# Searching crystals of space group I-4 for a target minimum direct gap

The target is a minimum direct gap of 3.567 eV, with a tolerance of 0.100 eV. There are 14 crystals of space group I-4 to choose from. Each minimum direct gap comes from a PBEsol calculation in VASP.

Each candidate has a known formation energy from previous calculations. The table shows these values.

| candidate | formation energy (eV/atom) |
|---|---|
| BaW2PbO8 | -2.31 |
| LaScNb2O8 | -3.17 |
| In2HgS4 | -0.46 |
| Al4GaP5 | -0.54 |
| ZnCdCl4 | -1.11 |
| ZrHfSi2O8 | -3.24 |
| Ga4SbAsP2 | -0.28 |
| GaCdSbS4 | -0.38 |
| HfSi2GeO8 | -2.60 |
| Cd5Te4Se | -0.41 |
| VBi2AsO8 | -1.72 |
| SrHfTiPbO6 | -2.96 |
| Zn4SiGeO8 | -1.86 |
| HfGe5N8 | -0.34 |

Earlier results for crystals of space group I-4 show a trend. Those with a higher formation energy mostly have a smaller minimum direct gap. This trend guides the choice of candidates.

The first candidate is In2HgS4. Its minimum direct gap comes out as 1.065 eV. The last result is too low. A lower formation energy should help, so SrHfTiPbO6 (-2.96 eV/atom) is calculated. It gives 2.685 eV. This is too low. So a crystal with a lower formation energy is next: ZrHfSi2O8, with -3.24 eV/atom. It gives 4.521 eV. A linear estimate from the last two results points to a formation energy near -3.09 eV/atom. The closest remaining candidate is LaScNb2O8 (-3.17 eV/atom). Its result is 3.560 eV. This crystal meets the target. No further candidates were checked.